For CuH (wurtzite), we look for the biaxial strain in the (0001) plane at which the strain normal to the plane comes to 4.846 % within 0.400 %. All runs use SevenNet-l3i5+D3(BJ) and are done in SevenNet 0.13.0. Runs can be done at -2.4, -1.2, +1.2 and +2.4 %, but not at any setting in between or beyond.

The first run, at −1.2 %, gives 2.172 %. Physics helps here: a crystal that is stretched in a plane usually gets thinner across it. As the current value is too low, we move to −2.4 %. The result is 4.636 %. That is close enough to the target of 4.846 %, so the search ends after two runs.